The aim is to find the biaxial strain in the (001) plane at which the in-plane stress of AlP (zinc blende) reaches 1.018 GPa, within 0.100 GPa. This is determined by a series of GFN1-xTB calculations in tblite. Calculations are available only at the following settings: -1, -0.5, +0.5 and +1 %.

The initial setting is -0.5 %. This gives -0.513 GPa. So far the value is too low. It is known that more stretching needs more tensile stress. The search therefore moves to +1 %, and the result is 0.956 GPa. This is within the tolerance around the target, and no further runs are needed. The search required two runs in total.